At what biaxial strain in the (010) plane does ZrTaMn (Imma) reach a density of 10.54 g/cm³, to within 0.02 g/cm³? I run PBE calculations in VASP 6.6.1 to answer that. I can run the calculations at -3, -2, -1 and 0 % and at no other settings.

The first result, at 0 %, is 10.43 g/cm³.

The value so far is too low. Since stretching a crystal usually lowers its density, I move to -1 %, which gives 10.54 g/cm³. It falls within the tolerance, which ends the search after two runs.